Which biaxial strain in the (001) plane gives MoSiC2 (P-4m2) a mean nearest-neighbour distance of 1.9550 Å, within 0.0010 Å? Runs with AM05 in VASP settle it. The search is limited to 0, +1, +2 and +3 %, as runs at other settings are not possible.

Starting at +2 % gives 1.9479 Å. The current value is too low. It is known that stretching a crystal usually moves its atoms apart. This points to +3 %, and the run there gives 1.9554 Å. The result lies within the tolerance, so no further run is needed. Interpolation puts the exact value of 1.9550 Å at about +2.95 %.